Shear strain between [110] and [001] and the band gap of GaInN2 (P-4m2)

The task is to find the shear strain between [110] and [001] that brings the band gap of GaInN2 (P-4m2) to 1.343 eV. A deviation of up to 0.004 eV is accepted. We use HSE06@PBE in GPAW 26.7.0. A separate relaxation with PBEsol gave the crystal structures used here. The available settings are 0, +1.8, +3.6 and +5.4 %. No others can be used.

The search begins at +1.8 %, with a result of 1.332 eV. The value is too low. A single run gives no direction, so we try +3.6 %. The result is 1.305 eV. This moved away from the target. We turn to the other side, at 0 %. The result is 1.344 eV. The value falls within the tolerance. The search took three runs in all.